Selecting from crystals with the rock-salt structure that contain phosphorus by elastic constant C12

The task is to find, among 8 crystals with the rock-salt structure that contain phosphorus, a crystal whose elastic constant C12 is 25.7 GPa to within 1.0 GPa. Candidates are computed one by one with PET-MAD-S 1.6 in UPET. The mean nearest-neighbour distance of each candidate is known from earlier calculations and is listed below.

```
candidate  mean nearest-neighbour distance (Å)
AlP                                       2.53
NbP                                       2.54
YP                                        2.84
InP                                       2.75
LaP                                       3.01
TiP                                       2.50
SnP                                       2.77
GaP                                       2.56
```

Earlier results for crystals with the rock-salt structure that contain phosphorus show that those with a larger mean nearest-neighbour distance mostly have a lower elastic constant C12. This guides the choice of the next candidate.

For the first candidate, NbP, the calculation gives 64.1 GPa. To bring the value down, we pick LaP, whose mean nearest-neighbour distance of 3.01 Å is larger. This yields 25.7 GPa. So this crystal is the answer, matching 25.7 GPa closely enough.